The aim is to find which of 14 point defects in crystals that contain gallium has a change in volume per atom of 0.60 %, within 0.09 %. The change in volume per atom is calculated for one candidate at a time with PET-MAD-S 1.6+D3(BJ) in UPET 0.3.1. The table lists the distance to the site's neighbours of each candidate, taken from earlier calculations.

```
candidate    crystal structure                      defect  mean distance to neighbours (Å)
GaAlP2                     R3m                      25% Ge                             2.36
Ga4AsP3                   Amm2  Zn-doped, cell of 32 atoms                             2.35
Al4Ga4SbAs7                 Pm  Zn-doped, cell of 32 atoms                             2.44
Ga2SeS                    P3m1  Br-doped, cell of 32 atoms                             2.61
GaInSe2                     Pm  Zn-doped, cell of 32 atoms                             2.50
Ga2SbP                   P-4m2  As-doped, cell of 32 atoms                             2.48
GaInO3                P6_3/mmc  Ge-doped, cell of 30 atoms                             1.85
Al3Ga2SbAs4                R3m  Si-doped, cell of 30 atoms                             2.49
LiGaPb2O6                P-31m   V-doped, cell of 30 atoms                             1.98
Al3GaSb3As                 R3m  Pb-doped, cell of 32 atoms                             2.85
Ga5InAs3P3                  Cm                     11.1% S                             2.49
LiGaTe2                    R3m                      25% Hg                             2.84
GaIn4Sb3As2                 Cm  Pb-doped, cell of 30 atoms                             2.85
Ga2AsP                   P-4m2  Si-doped, cell of 32 atoms                             2.35
```

Among point defects in crystals that contain gallium, a larger distance to the site's neighbours has mostly gone with a larger change in volume per atom in earlier results. The choice of candidates follows this trend.

Br-doped Ga2SeS is calculated first and gives 1.12 %. Above target. Next is As-doped Ga2SbP, chosen for its smaller distance to the site's neighbours (2.48 Å), with the result 0.72 %. Joining the two most recent results by a straight line indicates a distance to the site's neighbours of about 2.44 Å. Among those left, Zn-doped Al4Ga4SbAs7 (2.44 Å) lies nearest and gives -0.32 %. No remaining candidate has a distance to the site's neighbours between 2.44 Å and 2.48 Å, which is where the results and the search rule place the wanted crystal. The search therefore ends without a match after three runs. Of the crystals computed, As-doped Ga2SbP came closest, with 0.72 %.